Calculations at the PBEsol level in Quantum ESPRESSO are used here to find at which biaxial strain in the (001) plane the band gap of GeO2 (rutile) equals 1.53 eV, within 0.01 eV. The available settings are 0, +0.5, +1 and +1.5 %, and runs at settings in between are not possible.

At 0 %, the first result is 1.57 eV.

Starting from an end setting gave a result that is too high. The search therefore proceeds in the one direction left open, to +0.5 %, where the result is 1.53 eV.

This lies within the tolerance, so the search ends here.